# Finding the pressure at which CoNi2PdSi8 (Cm) reaches a target lattice parameter c

Question: at which pressure does the lattice parameter c of CoNi2PdSi8 (Cm) reach 6.6793 Å, within 0.0040 Å? Calculations with r2SCAN in VASP answer it. Runs are possible only at 0, 1.5, 3 and 6 GPa.

At 0 GPa, the first result is 6.6997 Å.

The current result is too high. It is known that pressure usually shortens the lattice parameters. This points to 1.5 GPa, which gives 6.6787 Å.

This lies within the tolerance, so the search ends after two runs.

To reach 6.6793 Å exactly, interpolation suggests a setting of about 1.46 GPa.